Among 13 crystals of three elements, which one has a formation energy of −1.14 eV/atom, within 0.06 eV/atom? To answer this, we calculate the formation energy with PBEsol in CP2K, one candidate after another.

Earlier calculations give the mean nearest-neighbour distance for every candidate. The following table lists them.

```
candidate,mean nearest-neighbour distance (Å)
FeCoB2 (Amm2),1.96
Na6SiTe (Pmmm),2.92
HfMoN2 (P-3m1),2.21
NbCo2Pt (P4/mmm),2.61
ZrGe3O8 (Cm),1.85
YInPd2 (Heusler),2.91
Os2Bi2O7 (Fd-3m),2.06
Hf3TiO8 (Immm),2.01
MgNi4O8 (R-3m),1.91
AlInSe3 (P6_3/mmc),2.57
GaAuS2 (I-42d),2.35
Pd2SiGe (P2_1/m),2.46
BaBiO3 (Fm-3m),2.36
```

We draw on earlier results for crystals of three elements. In these, a larger mean nearest-neighbour distance usually comes with a higher formation energy. The search is guided accordingly.

First, GaAuS2 is calculated. Its formation energy is −0.40 eV/atom. This is too high. The next candidate should have a smaller mean nearest-neighbour distance. We take Os2Bi2O7, with a mean nearest-neighbour distance of 2.06 Å. It gives −1.13 eV/atom. This crystal meets the requirement, and the search ends.